Sought is the crystal among 12 crystals of space group P-43m with a volume per atom of 36.3 Å³, within 0.9 Å³. The volume per atom is calculated one candidate at a time with PBE in VASP 6.6.1.

For each candidate, the known mean atomic mass is given in the following table.

```
candidate  mean atomic mass (u)
Ga4PN3                     44.0
Be4S                       13.6
HfTe4                     137.8
Ge7I                       79.4
Si3B4                      18.2
BeAl7                      24.7
Zn4Se                      68.1
Mo4N                       79.6
SeS4                       41.4
HoS4                       58.6
BaPt4I                    174.1
Be4TeSe3                   50.1
```

Among crystals of space group P-43m, a higher mean atomic mass has mostly been found together with a larger volume per atom in earlier calculations, and the search is guided accordingly.

The search starts with Ge7I, for which 28.5 Å³ is obtained. Since the value is too low, HfTe4 is calculated next for its higher mean atomic mass of 137.8 u. The result is 35.3 Å³. This is too low, so a crystal with a higher mean atomic mass is taken next: BaPt4I, with 174.1 u. It gives 36.6 Å³. This matches 36.3 Å³ within the tolerance, so the search is concluded with this crystal.